The task is to identify which of 14 crystals that contain gallium has a minimum direct gap within 0.10 eV of 1.30 eV, calculating the minimum direct gap with PBEsol in Quantum ESPRESSO 7.5 for one candidate at a time.

Known values of mean atomic mass for all candidates:

\begin{tabular}{lrr}
\hline
candidate & structure & mean atomic mass (u) \\
\hline
Sc3GaO6 & R3 & 30.1 \\
Y3GaO6 & Cmc2\_1 & 43.2 \\
Y3Al3Ga2N8 & Cm & 37.4 \\
Ga2B3N5 & Cm & 24.2 \\
AlGa4InP6 & Cm & 50.5 \\
Al2Ga2GeO8 & Cm & 30.3 \\
YAlGa2As4 & Pm & 69.4 \\
Ga3SbP2 & Imm2 & 65.5 \\
AlGa6InN8 & Cm & 42.0 \\
GaSb4N5 & R3m & 62.7 \\
ScAlGa2In2N6 & Cm & 43.8 \\
GaAl3N4 & I-42m & 25.8 \\
ScGa3O6 & P-3m1 & 35.0 \\
La2AlGaO6 & I4/m & 47.1 \\
\hline
\end{tabular}

Among crystals that contain gallium, a higher mean atomic mass has mostly gone with a smaller minimum direct gap in earlier results, and the search uses this as a guide.

For YAlGa2As4, the first candidate, the minimum direct gap comes out at 0.35 eV. Since the value is below the target, the next candidate has a lower mean atomic mass: GaSb4N5 at 62.7 u, giving 0.53 eV. Joining the last two results by a straight line gives a mean atomic mass of roughly 34.0 u. Among those left, ScGa3O6 is nearest at 35.0 u. It yields 2.41 eV. From a straight line through the last two points, the target lies at a mean atomic mass of about 51.4 u, so AlGa4InP6, the nearest remaining candidate at 50.5 u, is next and gives 1.24 eV. With this result the crystal in question is found, after four runs.